## Te2SO9 (Cmmm): density against pressure

Goal: the pressure where Te2SO9 (Cmmm)'s density comes to 4.57 g/cm³, within 0.03 g/cm³. Calculations are done with SevenNet-0 in SevenNet. Runs are possible only at 0, 4, 8 and 16 GPa.

First run: 8 GPa. Result: 4.71 g/cm³. The result is too high. Recall that pressure raises the density. We therefore try 0 GPa and get 4.44 g/cm³. A straight line through the last two runs reaches the target at about 3.9 GPa. The nearest available setting is 4 GPa. It gives 4.58 g/cm³. This is within the tolerance of the target value. We stop here after three runs.